### Locating a given density among crystals that contain silver

This record addresses the following question: which of 10 crystals that contain silver has a density of 9.1 g/cm³, within 0.3 g/cm³? The density is calculated for one candidate at a time with PBEsol in SIESTA 5.4.2.

The mean atomic mass, known for all candidates, is given in the table below.

| candidate | structure | mean atomic mass (u) |
|---|---|---|
| Cs2AgBiBr6 | P4/mmm | 106.21 |
| In8AgAu | C222 | 122.34 |
| AgWO3 | cubic perovskite | 67.94 |
| Rb2TaAgS4 | Fddd | 73.50 |
| CdAg2Au | Heusler | 131.28 |
| In2Ag2Bi | P3m1 | 130.87 |
| AlAg | R-3m | 67.43 |
| YAg | Cmcm | 98.39 |
| Ag3Rh | Cu3Au type | 106.63 |
| LiAg | CsCl type | 57.41 |

The choice of candidate is guided by earlier results for crystals that contain silver: where the mean atomic mass is higher, the density is mostly higher as well. The first candidate is Rb2TaAgS4, with a density of 4.2 g/cm³. Too low, so the search moves to a higher mean atomic mass. In8AgAu, with 122.34 u, gives 8.2 g/cm³. Since the result is below target, CdAg2Au is chosen for its higher mean atomic mass of 131.28 u. It gives 12.5 g/cm³. A linear estimate from the last two results places the target near a mean atomic mass of 124.21 u. The closest remaining candidate is In2Ag2Bi, at 130.87 u, which yields 9.0 g/cm³. With this result the target of 9.1 g/cm³ is met within the tolerance, and this crystal is therefore the answer.